The aim here is to find the share of Ga replaced by Al at which GaN (P4_2/mnm) has a maximum zone-centre vibration frequency of 822.6 cm⁻¹, within 4.0 cm⁻¹. The maximum zone-centre vibration frequency was calculated with LDA in the unnamed code. The setting can take only the values 0, 25, 50, 75 and 100 %, and no other values were available for the calculations.

We started at 25 %, which gives 766.1 cm⁻¹.
This falls short of the target. A second run, at 50 %, is needed to see which way the value moves, and it gives 783.0 cm⁻¹.
Moving in the same direction, but further, to 75 %, gives 801.3 cm⁻¹.
The last step went in the right direction but not far enough, so the next run goes further, to 100 %. It gives 822.8 cm⁻¹.
The result falls within the tolerance, which completes the search after four runs.